SevenNet-l3i5 calculations in SevenNet are used to find the strain along [001] under uniaxial stress that gives AlCo (P2_13) a transverse strain of 0.27 %. A result within 0.03 % counts as a match. The choice of setting is limited to -1, -0.5, +0.5 and +1 %.

The first calculation is done at -1 %. It gives 0.34 %. A value that is too high calls for a change of setting. It is known that a crystal that is stretched in one direction usually shrinks across it. This points to -0.5 %. With -0.5 %, the value is 0.17 %. Between -1 % and -0.5 % there is no further setting. The target of 0.27 % lies between their two results. Each misses it by more than the tolerance. The closer is -1 %, giving 0.34 %. A linear estimate places the target near -0.79 %.